Goal: find which of 9 films that contain oxygen has an ionisation energy of 6.984 eV, within 0.100 eV. We calculate the ionisation energy one candidate at a time with AM05 in SIESTA 5.4.2. From earlier calculations we already know the mean nearest-neighbour distance for every candidate. Here they are:

```
candidate      crystal structure    film  mean nearest-neighbour distance (Å)
NbCuO3(100)                 C2/m  10.2 Å                               1.8632
LiTaO3(11-20)                R-3  10.5 Å                               1.9158
Cu2O(111)                  Pn-3m   7.3 Å                               1.8396
ZrHfO4(001)                 P2_1  10.5 Å                               2.0205
RbLaO2(11-20)               R-3m   7.5 Å                               2.3957
TiSnO4(100)                I-4m2   7.8 Å                               1.9276
Ta2ZnO6(001)            P4_2/mnm  18.3 Å                               1.9272
HfO2(110)               I4_1/amd   5.7 Å                               1.9493
LaLuO3(11-20)               P3m1   7.5 Å                               2.1820
```

For films that contain oxygen, past results show mean nearest-neighbour distance and ionisation energy mostly moving in opposite directions: a larger mean nearest-neighbour distance, a lower ionisation energy. That steers the search. Starting with RbLaO2(11-20): 2.816 eV. Too low, so we chose HfO2(110), with a smaller mean nearest-neighbour distance of 1.9493 Å. It gives 6.621 eV. A straight line through the last two results puts the target at a mean nearest-neighbour distance of about 1.9067 Å. Of those left, LiTaO3(11-20) (1.9158 Å) is closest, and it gives 6.925 eV. This one fits 6.984 eV within the tolerance, so the search ends here after three runs.